Which of 9 crystals of space group I2_12_12_1 has a minimum optical phonon frequency of 55.0 cm⁻¹, within 2.0 cm⁻¹? To find out, the minimum optical phonon frequency is calculated with PET-OMat-S in UPET for one candidate at a time.

Values of the bulk modulus, known from earlier calculations, are available for all candidates and are gathered below.

```json
[
  {"candidate": "MgSnAsP", "bulk modulus (GPa)": 49},
  {"candidate": "GeSn2Pb", "bulk modulus (GPa)": 35},
  {"candidate": "InCuPI", "bulk modulus (GPa)": 37},
  {"candidate": "MgSiAsP", "bulk modulus (GPa)": 64},
  {"candidate": "MgSnBiP", "bulk modulus (GPa)": 38},
  {"candidate": "GeSn2C", "bulk modulus (GPa)": 70},
  {"candidate": "MgSnSbP", "bulk modulus (GPa)": 42},
  {"candidate": "InAgAsCl", "bulk modulus (GPa)": 12},
  {"candidate": "AlCuTeS", "bulk modulus (GPa)": 60}
]
```

For crystals of space group I2_12_12_1, earlier results link a higher bulk modulus to a higher minimum optical phonon frequency in most cases. The choice of the next candidate follows this rule.

Calculated first, InCuPI has a minimum optical phonon frequency of 49.4 cm⁻¹. Since the value falls short of the target, the search moves to MgSnSbP, whose bulk modulus of 42 GPa is higher. Its result is 63.2 cm⁻¹. Fitting a straight line to the last two results gives about 39 GPa as the bulk modulus for the target. With 38 GPa, MgSnBiP is the nearest candidate left, and it comes out at 54.4 cm⁻¹. That matches the target of 55.0 cm⁻¹ within the tolerance, so this is the crystal that was looked for.